For Si7Ge4C3 (R3m), the biaxial strain in the (0001) plane giving a volume per atom of 16.021 Å³ within 0.040 Å³ is sought by calculation (PBE, VASP). Available settings for the runs: -3, -2, -1 and 0 %. No other values can be run.

The first calculation, at -1 %, yields 16.243 Å³. Current value: too high. Since stretching a crystal usually gives it more volume, the next setting is -2 %. Result: 15.997 Å³. The target was 16.021 Å³, and this result is within tolerance. Done. By interpolation between the runs, the exact value 16.021 Å³ corresponds to about -1.90 %.